Sought is the biaxial strain in the (100) plane at which Cs2Ni3P2I2 (Fmm2) has a strain normal to the plane of -0.634 %, within 0.080 %. Calculations with PET-OMAD-S in UPET 0.3.1 are used. The settings available for runs are limited to -1, -0.5, +0.5 and +1 %.

Starting at -1 %, the result is 0.879 %. It is known that a crystal that is stretched in a plane usually gets thinner across it. With the current value too high, -0.5 % was therefore chosen next, and 0.465 % was obtained. From a straight line through the last two results, the target is expected at about +0.83 %. The run at +1 %, the nearest possible, gives -0.669 %. With this, -0.634 % is matched within the tolerance after three runs, and the search is closed.

The table below gives every run described above, in the sequence in which the runs were carried out.

```json
[
  {"strain (%)": -1, "normal strain (%)": 0.879},
  {"strain (%)": -0.5, "normal strain (%)": 0.465},
  {"strain (%)": 1, "normal strain (%)": -0.669}
]
```